Calculations with PBE in VASP 6.6.1, done for one candidate at a time, are used to find which of 12 crystals of space group P3m1 that contain carbon has a minimum direct gap of 0.879 eV, within 0.070 eV. Geometries come from an earlier relaxation with PBEsol. Already available for all candidates is the mean atomic mass, listed here.

| candidate | mean atomic mass (u) |
|---|---|
| Si5PbC6 | 35 |
| SiSnC2 | 43 |
| Sc2CS | 33 |
| Si3SnC4 | 31 |
| TiSi5C6 | 22 |
| SiPbC2 | 65 |
| HfSiC2 | 58 |
| Si2SnCO8 | 26 |
| Al2CS | 25 |
| TiSi3C4 | 23 |
| GeSiC2 | 31 |
| SnC | 65 |

For crystals of space group P3m1 that contain carbon, earlier results point to a trend: a higher mean atomic mass mostly comes with a smaller minimum direct gap. The choice of candidates follows it. The first candidate is SiPbC2, with a minimum direct gap of 0.746 eV. This is too low, so a crystal with a lower mean atomic mass comes next: HfSiC2, whose mean atomic mass is 58 u. It gives 0.937 eV. With this crystal found, the search is complete after two runs.